This search looks for the biaxial strain in the (001) plane at which the in-plane stress of SiGe3Sn2 (Imm2) equals 0.68 GPa, to within 0.08 GPa. All runs are done with GFN1-xTB in tblite. Only -1, -0.5, +0.5 and +1 % are possible as settings for the runs.

The first setting is +0.5 %, and it gives 0.43 GPa.

So far the result is too low. It is known that more stretching needs more tensile stress. This points to +1 % as the next setting, which gives 0.85 GPa.

Among the available settings, none hits the target. The results for +0.5 % and +1 % bracket 0.68 GPa, and these two settings are neighbours. The better of them is +1 %, with 0.85 GPa. By linear interpolation, the target would be reached at roughly +0.80 %.